The question is at which biaxial strain in the (100) plane the strain normal to the plane of AlIn3Sb4 (Pmm2) equals 0.86 %, to within 0.10 %. It is answered by PBEsol calculations carried out in GPAW. Runs are available only at the following settings: -1.5, -0.75, +0.75 and +1.5 %.

The initial calculation at -0.75 % yields 0.54 %.

Because a crystal that is stretched in a plane usually gets thinner across it, and the value obtained so far is too low, the search moves to -1.5 %. This run gives 1.12 %. -1.5 % and -0.75 % are neighbouring settings, and the target of 0.86 % lies between their results. Neither result is within the tolerance. The closer one is obtained with -1.5 %: 1.12 %. Linear interpolation between the two results reaches the target at about -1.16 %.